At which biaxial strain in the (001) plane does Na3VO4 (I-42m) reach a mean nearest-neighbour distance of 1.944 Å, within 0.001 Å? We determine this by PBEsol calculations with the unnamed code. Keep in mind that calculations are possible at 0, +0.8, +1.6 and +2.4 % and at no other settings.

We begin with 0 %, which yields 1.935 Å.

Known from physics: stretching a crystal usually moves its atoms apart. With the current value too low, the search moves to +0.8 % and obtains 1.938 Å.

Drawing a straight line through the last two results, we expect the target near +2.40 %. The closest setting we can use is +2.4 %. It gives 1.944 Å.

That is close enough to the target, and no further run is needed.

The table that follows records each run in turn, in the order of execution.

```
strain (%)  mean nearest-neighbour distance (Å)
0                                         1.935
0.8                                       1.938
2.4                                       1.944
```